Calculations with PET-OMat-S in UPET are used to search 14 crystals that contain nitrogen. The target is a bulk modulus of 104 GPa, with a tolerance of 10 GPa. One candidate is calculated at a time. Earlier calculations give the volume per atom for every candidate. The following table lists them.

| candidate | volume per atom (Å³) |
|---|---|
| VWN2 (P4/mmm) | 9.67 |
| TiMoN2 (P6_3/mmc) | 9.85 |
| AlGaPN (Pmn2_1) | 15.65 |
| HfSi5N8 (I-4) | 10.68 |
| Na2CaIN (P4/mmm) | 23.39 |
| ZrW5N6 (P-31m) | 10.52 |
| Mn9Cu3C2N (P-3m1) | 11.31 |
| HgIr3N (Pm-3m) | 14.47 |
| NbMo5N6 (C2/m) | 10.21 |
| Zr2Hf2N3 (R3m) | 13.61 |
| NbMoCN (P3m1) | 10.90 |
| Nb6C5N (C2/m) | 11.41 |
| Sc2Al3InN6 (P31m) | 12.82 |
| Nb4C3N (Pm-3m) | 11.34 |

We draw on earlier results for crystals that contain nitrogen. In these, a larger volume per atom usually comes with a lower bulk modulus. The search is guided accordingly.

A first calculation, for Zr2Hf2N3, gives a bulk modulus of 194 GPa. Too high. We move to a larger volume per atom and select AlGaPN, with 15.65 Å³. There the value is 104 GPa. The search is complete after two runs. This is the crystal sought.